### Searching crystals that contain nitrogen for a target band gap

The task is to identify which of 10 crystals that contain nitrogen reaches a band gap of 4.013 eV within 0.200 eV. Calculations with SCAN in VASP 6.6.1 treat one candidate at a time. Before these calculations, all structures were relaxed with PBEsol.

The table below lists each candidate together with its mean atomic mass, which is known beforehand.

| candidate | structure | mean atomic mass (u) |
|---|---|---|
| Zr3Hf2N5 | I4/mmm | 70.1 |
| ScAl3Ga2N6 | Cm | 29.1 |
| Ti2Nb2VN5 | I4mm | 40.3 |
| CrAlWN3 | R32 | 50.8 |
| Sc4GaN5 | R3m | 32.0 |
| HfTi2CN2 | I4/mmm | 52.4 |
| Hf5SnN6 | C2/m | 91.3 |
| TiTaNbN3 | Imm2 | 60.6 |
| NaPN2 | I-42d | 20.5 |
| ScAlGaN3 | I4mm | 30.6 |

For crystals that contain nitrogen, earlier results indicate that the mean atomic mass and the band gap mostly move in opposite directions: a higher mean atomic mass tends to accompany a smaller value of band gap. The choice of candidates follows this.

The first candidate is Zr3Hf2N5, with a band gap of 0.000 eV.

Too low a value calls for a lower mean atomic mass, so ScAl3Ga2N6 (29.1 u) follows. It gives 3.634 eV.

A straight line through the previous two results reaches the target at a mean atomic mass of about 24.8 u. Calculating NaPN2, the closest remaining candidate at 20.5 u, gives 5.211 eV.

The search ends without a match. According to the results obtained and the rule guiding the search, the wanted crystal should have a mean atomic mass between 20.5 u and 29.1 u, yet no candidate still untried falls in this range. The nearest value, 3.634 eV, belongs to ScAl3Ga2N6.